The biaxial strain in the (001) plane is sought at which GaIn2As2P (P-4m2) has a mean nearest-neighbour distance of 2.506 Å (tolerance 0.001 Å). Runs are done with PBEsol in VASP. No settings other than -1, 0, +1 and +2 % can be run.

Starting at 0 %, the result is 2.515 Å.

Status: the value is too high. It is known that stretching a crystal usually moves its atoms apart. Setting −1 % lies on the side this indicates, and its result is 2.506 Å.

This is within tolerance of the target, and the search ends.